**Selecting from crystals of space group P4/mmm that contain oxygen by Young's modulus**

Using PBEsol in VASP, we calculate the Young's modulus of 12 crystals of space group P4/mmm that contain oxygen one after the other until one reaches 258 GPa within 8 GPa.

Earlier calculations give the formation energy of each candidate, as the following table lists.

| candidate | formation energy (eV/atom) |
|---|---|
| Mg3ZnO4 | -2.47 |
| Ba2HfNbO6 | -3.21 |
| Ba2ZrNbO6 | -3.17 |
| Ba3Hf2PbO9 | -2.91 |
| Ba2ZrTiO6 | -3.30 |
| Cs2TaNbO6 | -2.46 |
| Sr2HfSnO6 | -2.90 |
| NaCaO2 | -1.85 |
| CaCuO2 | -1.88 |
| Sr2SiGeO6 | -2.63 |
| YBi2ClO4 | -2.14 |
| LaMgNO | -1.83 |

The choice of the next candidate follows a trend seen in earlier results for crystals of space group P4/mmm that contain oxygen: a higher formation energy mostly comes with a lower Young's modulus.

For Ba2ZrNbO6, our first candidate, the calculation yields 244 GPa. This result is too low, so we turn to a crystal with a lower formation energy: Ba2ZrTiO6, whose formation energy is -3.30 eV/atom. It gives 264 GPa. The crystal therefore satisfies the condition, and the search stops here.